The task is to determine the pressure that brings the Fermi velocity of NiSi (Pmmn) to 5.955 ×10⁵ m/s ± 0.006 ×10⁵ m/s, by calculations with PBEsol in SIESTA 5.4.2. No setting other than 0, 4, 8 and 12 GPa is available for a run.

The search begins at 0 GPa, which gives 5.895 ×10⁵ m/s. A value too low at the extreme setting leaves settings on one side only. Of these, 4 GPa comes next. Its result is 5.955 ×10⁵ m/s. The target was 5.955 ×10⁵ m/s. This result is within the tolerance, so no further run is needed.